### Tuning the mean nearest-neighbour distance of HfCo5NiGe6 (Cmm2) by pressure

The pressure is sought at which the mean nearest-neighbour distance of HfCo5NiGe6 (Cmm2) comes to 2.426 Å, within 0.002 Å. The mean nearest-neighbour distance is calculated with PBEsol in VASP. The admissible settings are 0, 5, 10 and 15 GPa, and no others.

At 5 GPa, the first run gives 2.408 Å.

It is known that pressure usually brings the atoms closer together. With the value too low, the search moves to 0 GPa, which gives 2.425 Å. The target is 2.426 Å, and this result is within the tolerance. Total: two runs.